# Finding the thickness of a film with (10-10) faces for a set ionisation energy in AlP (wurtzite)

The search varies the thickness of a film with (10-10) faces until the ionisation energy of AlP (wurtzite) matches 6.163 eV within 0.003 eV, using HSE06@PBE in GPAW. Before these calculations, a relaxation with PBEsol fixed the crystal structures. Only the settings 6.7, 10, 13.4 and 16.7 Å are available for this search.

The initial setting is 10 Å, and the result is 6.184 eV. Too high so far. Since one run cannot show the direction, the search tries 16.7 Å next, which gives 6.154 eV.

The runs at 10 Å and 16.7 Å enclose the target. A run at 13.4 Å, between them, gives 6.162 eV. The value falls within the tolerance of the target, which ends the search.